Looking for the biaxial strain in the (0001) plane that puts the volume per atom of LaAlO3 (R-3c) at 10.249 Å³ to within 0.050 Å³, using vdW-DF-cx calculations in Quantum ESPRESSO 7.5. The available settings are limited to -4.5, -3, -1.5 and 0 %, and the answer must be sought among these.

At 0 % the first run comes out at 10.892 Å³. With the value too high and knowing that stretching a crystal usually gives it more volume, we step over to -1.5 %. That run gives 10.642 Å³. Drawing a straight line through the last two points puts the target near -3.9 %. So next is -4.5 %: 10.162 Å³. -4.5 % and -1.5 % enclose the target. Trying -3 %, which sits between them, gives 10.406 Å³. Neither -4.5 % nor -3 % gets within the tolerance of the target, although 10.249 Å³ lies between their results and the two settings are neighbours. The nearer one is -4.5 %, with 10.162 Å³. A straight line through both results crosses 10.249 Å³ at about -4.0 %.

For the record, every run described so far is listed below in the order it was done.

| strain (%) | volume per atom (Å³) |
|---|---|
| 0 | 10.892 |
| -1.5 | 10.642 |
| -4.5 | 10.162 |
| -3 | 10.406 |